To find which of 8 crystals that contain lutetium reaches a band gap of 2.5 eV within 0.2 eV, the candidates are calculated in turn with PBE in CP2K. The table below lists the volume per atom of each candidate, taken from earlier calculations.

```
candidate           volume per atom (Å³)
LuTaO4 (I-4m2)                    14.416
LuMg6Sc (P-6m2)                   24.031
Lu2SiGeO7 (Cm)                    13.440
Lu3PdPt2Bi3 (Imm2)                24.982
LuAlO3 (I4/mcm)                   10.078
Lu2VAsO8 (I-4m2)                  13.134
LuHf (WC type)                    25.097
LaLuY2O6 (Pm)                     14.362
```

Earlier results for crystals that contain lutetium show that those with a larger volume per atom mostly have a smaller band gap. The next candidate is chosen with this in mind.

Starting with Lu3PdPt2Bi3, the calculated band gap is 0.0 eV. Since the value is too low, a candidate with a smaller volume per atom is chosen next. This is LaLuY2O6, whose volume per atom is 14.362 Å³, and its result is 3.9 eV. To bring the value down, the next candidate should have a larger volume per atom. The choice is LuTaO4, at 14.416 Å³, which gives 2.6 eV. That meets the target of 2.5 eV within the tolerance, and the search stops after three runs.